### Tuning the minimum direct gap of Ga2InTeSe2 (single layer) by strain along the line at right angles to a shortest lattice vector under uniaxial stress

We look for the strain along the line at right angles to a shortest lattice vector under uniaxial stress at which the minimum direct gap of Ga2InTeSe2 (single layer) reaches 1.137 eV, within 0.010 eV, using LDA in CP2K. We can run at 0, +1, +2 and +3 % only.

We start at 0 % and obtain 1.172 eV.

Because the first run already sat at one end of the range and came out too high, the search can only move to one side. With +2 %, the result is 1.052 eV.

Next, a linear estimate: about +0.6 %. The nearest available setting is +1 %, and it gives 1.114 eV.

Neither 0 % nor +1 %, which are neighbours among the available settings, gives a result within the tolerance, although 1.137 eV lies between the two. Of these, +1 % is closer, with 1.114 eV. A linear estimate places the target near +0.6 %.